At what biaxial strain in the (001) plane does the volume per atom of K2WO4 (C2/m) reach 17.957 Å³, to within 0.030 Å³? We answer this with calculations using PET-OMAD-S in UPET. Only the settings -0.8, 0, +0.8 and +1.6 % are open to calculation, and no values in between can be tried.

The search opens with a run at 0 %, which gives 18.188 Å³. So far the value is too high. Physics gives a clear hint here: stretching a crystal usually gives it more volume. Following that hint, we move to -0.8 % and obtain 17.965 Å³. This is within the tolerance, and the search ends here after two runs.